# Finding the thickness of a film with (110) faces that gives WMo (CsCl type) the wanted mean nearest-neighbour distance

We want to find the thickness of a film with (110) faces at which WMo (CsCl type) has a mean nearest-neighbour distance of 2.675 Å, within 0.006 Å. The runs are done with PBE in Quantum ESPRESSO. Keep in mind that calculations are available only at 4.5, 9, 13.5 and 17.9 Å, so the answer has to be one of these settings.

The calculation at 17.9 Å comes out at 2.710 Å. Result of the first run, at an extreme setting: too high. Settings on one side are therefore excluded, and 9 Å is run next. It gives 2.679 Å. This is within the tolerance, so the search stops here.